It was to be found at which share of Cd replaced by Sr the transverse speed of sound of CdO (rock salt) comes to 3.437 km/s, within 0.050 km/s. For this, calculations were run with PBEsol in VASP 6.6.1. The settings at which runs are possible are limited to 0, 25, 50, 75 and 100 %.

The search was started at 75 %, where 3.220 km/s was obtained. Too low a value was obtained, and one run does not show which way to go. A second run at 25 % gave 2.783 km/s. A straight line through the last two results gives about 100 % for the target. The nearest available setting is 100 %, which gave 3.432 km/s. The search was finished after three runs: at 100 %, 3.432 km/s was obtained, which meets the target of 3.437 km/s.